Our target is a band gap of 1.479 eV for TiCoAs (half-Heusler), within 0.004 eV. We vary the pressure and calculate each setting with r2SCAN+rVV10 in VASP. Runs are available at 0, 2.5, 5 and 10 GPa and at no other setting, so the answer must be one of these.

We start with 0 GPa and obtain 1.454 eV. Our first choice is the setting at one end of the range, and the result is too low. Only one side is left to search. We continue with 2.5 GPa, which gives 1.478 eV. With this value inside the tolerance, the search is complete after two runs.